### Pressure needed for a chosen mean nearest-neighbour distance in BaMoO3 (cubic perovskite)

Which pressure brings the mean nearest-neighbour distance of BaMoO3 (cubic perovskite) to 2.1300 Å within 0.0030 Å? Runs with PBE in the unnamed code answer this. We can only run the calculations at 0, 5, 10, 15 and 20 GPa.

At 5 GPa, the first run gives 2.1788 Å. The current value is too high, and pressure usually brings the atoms closer together. We therefore try 10 GPa and get 2.1616 Å. A linear estimate from the last two runs points to about 19.2 GPa. We run the nearest setting, 20 GPa, and get 2.1320 Å. That is close enough to 2.1300 Å. The search stops after three runs.